Our question concerns Al2Ni (C2/m): what biaxial strain in the (100) plane brings its density to 4.63 g/cm³, give or take 0.01 g/cm³? To find out, we run PBEsol calculations in SIESTA. The calculations in this exercise can only be run at the following settings: -1.5, -0.75, 0, +0.75 and +1.5 %.

We begin with a run at 0 %, which gives 4.68 g/cm³.
Our current result is too high, and we know that stretching a crystal usually lowers its density. This tells us which side of the range to search, and the next run, with +0.75 %, gives 4.63 g/cm³.
This result is within the tolerance, which completes the search.